Memo: thickness of a film with (110) faces needed to reach a target ionisation energy for AlSb (zinc blende)

The task is to locate the thickness of a film with (110) faces at which AlSb (zinc blende) reaches an ionisation energy of 5.128 eV, with a tolerance of 0.002 eV. Calculations were done with HSE06@PBE in GPAW. Relaxation of the crystal structures had been carried out with PBEsol beforehand. Runs are available only at 4.4, 8.7, 13.1 and 17.4 Å.

A first calculation at 13.1 Å returns 5.134 eV.

A second point is needed to find the direction, as the value is too high. At 4.4 Å it is 5.453 eV.

Wrong direction. Moving to 17.4 Å, on the other side, gives 5.129 eV.

The result meets the target (5.128 eV) within tolerance. Search complete.